Runs with PBE+D3(BJ) in VASP were made to find the thickness of a film with (001) faces at which Ca2Sn (Pnma) had a work function of 3.074 eV, within 0.040 eV. The crystal structures had been relaxed with PBE before these calculations. Runs were possible only at the following settings: 4.8, 9.6, 14.4 and 19.2 Å.

A first calculation was made at 14.4 Å. The result was 3.199 eV. Being too high, the first result alone did not indicate which way to move. A second run at 9.6 Å gave 3.091 eV. This value was accepted as within the tolerance, which ended the search.